The task is to find which of 14 crystals that contain germanium has a minimum direct gap of 5.0 eV, within 0.2 eV. The minimum direct gap is calculated for one candidate at a time, with MS2 in GPAW 26.7.0. The structures used here come from an earlier relaxation with r2SCAN. For all candidates, the mean atomic mass is known in advance. The values follow.

\begin{tabular}{lrr}
\hline
candidate & structure & mean atomic mass (u) \\
\hline
Cs2GeSnCl6 & Pm & 67.0 \\
Sc2TiGeO7 & Cm & 29.3 \\
SrGeO3 & cubic perovskite & 41.6 \\
Sc2HfGeO7 & Cm & 41.2 \\
KGeI3 & R3m & 98.5 \\
Si7Ge & P3m1 & 33.7 \\
Sc2SiGeO7 & Cm & 27.5 \\
ZnCu2GeSe2S2 & Fmm2 & 60.9 \\
SiGe3 & R3m & 61.5 \\
Ge7C5 & R3 & 47.4 \\
Ge3P4 & P-43m & 48.8 \\
Sc2GeSnO7 & Cm & 35.7 \\
SiGe & zinc blende & 50.4 \\
SiGe & P3m1 & 50.4 \\
\hline
\end{tabular}

The candidates are crystals that contain germanium. For such crystals that contain germanium, earlier results link a higher mean atomic mass with a smaller minimum direct gap in most cases. The choice relies on this link.

First candidate: Si7Ge. The calculation gives 1.5 eV. The value falls short. A lower mean atomic mass should help. Sc2SiGeO7 has 27.5 u and gives 5.1 eV. This crystal is the one sought. The search ends.